We ask what share of Ti replaced by Zr brings the Debye temperature of MgTi2O5 (Cmcm) to 572.54 K, allowing a deviation of 5.00 K. The answer is sought through calculations with PBEsol in the unnamed code. The calculations, however, can be carried out only at the settings 25, 50, 75 and 100 %, and the answer must therefore be sought among these values.

Starting at 75 %, one obtains 537.10 K. The result falls short of the target. With only one run it is not yet known which way the setting should change, so a second run follows at 50 %, and it yields 573.87 K.

The value is within the tolerance, so the search stops at this point. If one interpolates between the runs, the value of exactly 572.54 K corresponds to about 50.9 %.